To see where the density of V3B2 (P4/mbm) comes to 6.15 g/cm³ within 0.01 g/cm³, I varied the biaxial strain in the (001) plane and calculated each case with PBEsol in VASP. I can't choose the setting freely. The runs can be done at -1.6, -0.8, 0, +0.8 and +1.6 % and at no other values.

The first calculation was at 0 %. It came out at 6.02 g/cm³. The last result was too low, and since stretching a crystal usually lowers its density, -1.6 % was the sensible next setting. That run gave 6.15 g/cm³. Close enough to the target, so I stopped here.